We search 9 crystals of four elements for a transverse speed of sound of 1.44 km/s, within 0.09 km/s, calculating one candidate at a time with PBE+D3 in SIESTA 5.4.2.

From earlier calculations, each candidate has the following mean nearest-neighbour distance:

```
candidate   structure  mean nearest-neighbour distance (Å)
In2Ag3BiO6       C2/m                                 2.15
Rb2CaMgF6       Fm-3m                                 2.27
Mg2CdHg2S5      I-4m2                                 2.50
Na2Ag2TeSe       P4mm                                 2.91
ZnCu2GeSe4      I-42m                                 2.41
AlGa2InO6          R3                                 1.95
ZnCu2GeTe4      I-42m                                 2.58
MgZnAl4O8       F-43m                                 1.94
K2Ag2TeSe        P4mm                                 3.05
```

Among crystals of four elements, a larger mean nearest-neighbour distance mostly goes with a lower transverse speed of sound, according to earlier results. This guides our next pick. We begin the search with Rb2CaMgF6 and obtain 3.08 km/s. Since the value lies above the target, we move to a larger mean nearest-neighbour distance and take Na2Ag2TeSe, at 2.91 Å. It yields 1.74 km/s. Joining the last two results with a straight line, we expect the target near a mean nearest-neighbour distance of 3.05 Å. The nearest candidate left is K2Ag2TeSe, with 3.05 Å. It yields 1.49 km/s. So this is the crystal we want. The search takes three runs in total.